For ZrSn4Se2S8 (P3m1) we are looking for the biaxial strain in the (0001) plane that gives a minimum direct gap of 1.02 eV, with a tolerance of 0.01 eV. The calculations use PBE+D3(BJ) in VASP 6.6.1. The settings we can run are 0, +0.5, +1 and +1.5 %, and those are the only ones available to us.

First we try +0.5 %. The result is 1.05 eV. That is too high, and from one run we can't tell which way to go. So we try +1.5 % as well, which gives 1.12 eV. A straight line through the two most recent points crosses the target at about +0.07 %. Running at the nearest setting, 0 %, gives 1.02 eV. Close enough, so no further runs are needed.